The aim was to find, among 11 crystals of space group I-4m2, a crystal whose longitudinal speed of sound is 7.9 km/s to within 0.2 km/s. Each candidate was calculated separately using PET-OMAD-S in UPET 0.3.1.

For each candidate, the volume per atom from earlier calculations is as follows.

| candidate | volume per atom (Å³) |
|---|---|
| Al2InSb3 | 30.82 |
| MgHg2S3 | 24.30 |
| AlGa4P5 | 20.18 |
| AlB2AsP2 | 14.95 |
| Al2BAsP2 | 17.89 |
| Zr2Al3Ga3 | 16.72 |
| LiIn2BiSe2 | 29.47 |
| Zn4BeTe5 | 26.78 |
| Mg4CdS5 | 22.96 |
| Si4SnC5 | 11.33 |
| Al5As2P3 | 21.39 |

The choice of the next candidate is guided by earlier results for crystals of space group I-4m2, in which a larger volume per atom mostly coincided with a lower longitudinal speed of sound.

Starting with Zr2Al3Ga3, the result is 5.7 km/s. The value is too low. Moving to a smaller volume per atom, the next candidate was Si4SnC5, with 11.33 Å³, and it gave 9.6 km/s. A linear estimate from the last two points places the target near a volume per atom of 13.68 Å³. The closest remaining candidate is AlB2AsP2, at 14.95 Å³, which yielded 8.0 km/s. With this result, the crystal sought has been found, after three runs.